Among 8 crystals of space group P-62m that contain nitrogen, we look for a minimum direct gap of 0.903 eV within 0.100 eV, running LDA calculations in CP2K 2026.2 for one candidate at a time.

Earlier calculations provide the volume per atom of each candidate, listed below.

```
candidate  volume per atom (Å³)
ScB5N6                     9.13
InB5N6                     9.78
AlB5N6                     9.27
InBN2                     11.93
GaB5N6                     9.43
B6AsN5                    10.02
AlBN2                     10.64
B6PN5                      9.80
```

Earlier results for crystals of space group P-62m that contain nitrogen show that those with a larger volume per atom mostly have a smaller minimum direct gap, and this guides the choice.

The first candidate is B6AsN5, and its minimum direct gap comes out at 0.673 eV.

The result is too low, so we move to a crystal with a smaller volume per atom: InB5N6, with 9.78 Å³. It gives 3.210 eV.

The linear estimate through the last two points is a volume per atom of 10.00 Å³. The nearest candidate still open is B6PN5, with 9.80 Å³. The result is 0.945 eV.

This crystal meets the criterion, and the search closes.